## Finding a crystal with a chosen band gap among crystals of space group Cm

Which of 11 crystals of space group Cm has a band gap of 0.786 eV, within 0.080 eV? To answer this, the band gap is calculated for one candidate at a time with PBE in Quantum ESPRESSO. Known values of mean atomic mass for the candidates are as follows.

| candidate | mean atomic mass (u) |
|---|---|
| AlGaIn2P4 | 56 |
| AlGa5Sb5As | 88 |
| Co5Cu | 60 |
| Ti2Nb3CrN6 | 43 |
| Li3PSe3S | 40 |
| ZrHfPb2O6 | 78 |
| Zn2SiSnO6 | 37 |
| Cd3Se2S | 88 |
| AlGa5Sb5N | 83 |
| HfSiGeN4 | 48 |
| In4SbAsP2 | 90 |

Previous work on crystals of space group Cm shows that a higher mean atomic mass usually goes with a smaller band gap. Within crystals of space group Cm, this serves as a guide when choosing which candidate to calculate. Beginning with HfSiGeN4, the result is 1.599 eV. Since the result exceeds the target, Co5Cu is chosen next for its higher mean atomic mass of 60 u. Its value is 0.000 eV. A linear estimate from the last two results places the target at a mean atomic mass of about 54 u. The nearest remaining candidate is AlGaIn2P4, at 56 u, which yields 1.094 eV. The search ends here without a result. By the rule applied and the data gathered, the mean atomic mass of the wanted crystal ought to lie between 56 u and 60 u. No remaining candidate has a value in this window. The closest approach was 1.094 eV, for AlGaIn2P4.